## Screening films that contain cobalt by net spin moment per atom

We want a crystal among 13 films that contain cobalt whose net spin moment per atom is 1.153 μB to within 0.090 μB. Each candidate is calculated separately with PBEsol in GPAW with local orbitals.

Earlier calculations give the density of states near the Fermi level of each candidate:

```
candidate,crystal structure,film,DOS within 0.2 eV of the Fermi level (states/eV per atom)
MnGaCo2(110),Heusler,6.0 Å,0.95
FeCo(100),Cmmm,5.6 Å,1.14
CoAg(111),–,"8 Å, Ag at the surface",0.46
Al2CoPt(001),P2_1,4.7 Å,0.78
Al2CoCu(110),P4/mmm,10.1 Å,0.49
CoRuSi2(100),P2_1,9.1 Å,0.48
Fe5Co2(110),C2/m,3.8 Å,1.05
FeCoB2(010),Pmc2_1,7.8 Å,0.78
InCo2Sb(100),P2_1,4.9 Å,1.17
AlCo2Pt(100),I4/mmm,3.6 Å,1.18
CoS2(001),Pa-3,8.1 Å,0.52
HfCoIrSi2(110),Cmme,4.8 Å,0.92
CoPt(11-20),WC type,6.7 Å,1.36
```

Among films that contain cobalt, a higher density of states near the Fermi level has mostly gone with a larger net spin moment per atom in earlier results, and the search uses this.

The search starts with FeCo(100), which yields 2.264 μB. This is too high, so the next candidate has a lower density of states near the Fermi level: Al2CoPt(001), at 0.78 states/eV per atom. It gives 0.218 μB. A straight line through the last two results puts the target at a density of states near the Fermi level of about 0.94 states/eV per atom. Of the remaining candidates, MnGaCo2(110) comes nearest (0.95 states/eV per atom) and gives 1.139 μB. This is the crystal the search was looking for. It took three runs.